At which strain along [001] under uniaxial stress does BN (zinc blende) have a density of 3.463 g/cm³, within 0.004 g/cm³? The calculations below, done with AM05 in VASP 6.6.1, answer this. We can only run the calculations at 0, +1.2, +2.4 and +3.6 %.

The first run, at 0 %, gives 3.516 g/cm³. The value so far is too high. Since stretching a crystal usually lowers its density, the next run was +1.2 %, which gave 3.490 g/cm³.

The linear estimate from the last two runs is about +2.4 %. The closest setting available is +2.4 %, giving 3.462 g/cm³. The result is within the tolerance. The search is finished after three runs.

Here are the runs, in the order in which they were made:

```json
[
  {"strain (%)": 0, "density (g/cm³)": 3.516},
  {"strain (%)": 1.2, "density (g/cm³)": 3.490},
  {"strain (%)": 2.4, "density (g/cm³)": 3.462}
]
```